The biaxial strain in the (001) plane is varied until the volume per atom of Ag (fcc), calculated with PBEsol in the unnamed plane-wave code, lies within 0.01 Å³ of 16.48 Å³. The choice is limited to -3, -2, -1 and 0 %, since runs are possible only there.

A first run at -3 % yields 16.37 Å³. The value so far is too low. Since stretching a crystal usually gives it more volume, the next setting is -2 %, which gives 16.48 Å³. This meets the target of 16.48 Å³ within the tolerance after two runs.